Selection of crystals of three elements by minimum direct gap

Question: which of 11 crystals of three elements has a minimum direct gap of 1.00 eV, within 0.08 eV? Method: PBE+D3 in VASP 6.6.1, one candidate per run. All calculations start from structures that had been relaxed with PBE+D3(BJ). For all candidates, the mean atomic mass is known in advance. It is listed here.

```json
[
  {"candidate": "Ga8Se7S", "structure": "Cm", "mean atomic mass (u)": 71},
  {"candidate": "GaInS2", "structure": "R3m", "mean atomic mass (u)": 62},
  {"candidate": "In6Se5S", "structure": "Cm", "mean atomic mass (u)": 93},
  {"candidate": "Al2SeS", "structure": "P6_3mc", "mean atomic mass (u)": 41},
  {"candidate": "MgSbSe3", "structure": "R-3", "mean atomic mass (u)": 77},
  {"candidate": "CdPbTe2", "structure": "R3m", "mean atomic mass (u)": 144},
  {"candidate": "MgZnBr4", "structure": "P2/m", "mean atomic mass (u)": 68},
  {"candidate": "Bi4Te5Se", "structure": "Pm", "mean atomic mass (u)": 155},
  {"candidate": "In2PI", "structure": "R3m", "mean atomic mass (u)": 97},
  {"candidate": "Zn3Pb5O8", "structure": "P4mm", "mean atomic mass (u)": 85},
  {"candidate": "BiSbS3", "structure": "C2/m", "mean atomic mass (u)": 85}
]
```

For crystals of three elements, the minimum direct gap mostly falls as the mean atomic mass rises. Earlier results show this. The choice of the next candidate follows it.

First candidate: Zn3Pb5O8, with a minimum direct gap of 0.78 eV. Too low. MgSbSe3 is chosen next for its lower mean atomic mass of 77 u. The result is 1.08 eV. The crystal meets the target. No further candidates are needed.